This entry determines, by calculations with PET-OMAD-S in UPET 0.3.1, the share of Ga replaced by Al that brings the linear thermal expansion coefficient at 300 K of GaSb (zinc blende) to 5.48 ×10⁻⁶/K within 0.20 ×10⁻⁶/K. Results can be obtained at 0, 25, 50, 75 and 100 % and at no other setting.

The search begins at 0 %, which gives 6.75 ×10⁻⁶/K. At the extreme setting used first, the value was too high. This leaves only the settings on one side to be tried. The run at 50 % gives 5.43 ×10⁻⁶/K. This falls within the tolerance of the target, so the search ends.